# Adjusting strain along [010] under uniaxial stress to reach a specified uniaxial stress in PdPt3Ge4 (Pm)

For PdPt3Ge4 (Pm), the strain along [010] under uniaxial stress is varied until the uniaxial stress comes to 1.067 GPa, within 0.300 GPa. The calculations use r2SCAN in GPAW 26.7.0. Runs are possible at -2, -1, +1 and +2 % only.

Run 1, at −2 %: −2.541 GPa. The current value is too low. Since more stretching needs more tensile stress, the next run uses +1 %, which gives 1.269 GPa. That meets the target of 1.067 GPa. Search complete. Exactly 1.067 GPa corresponds to roughly +0.84 %, interpolated between the runs.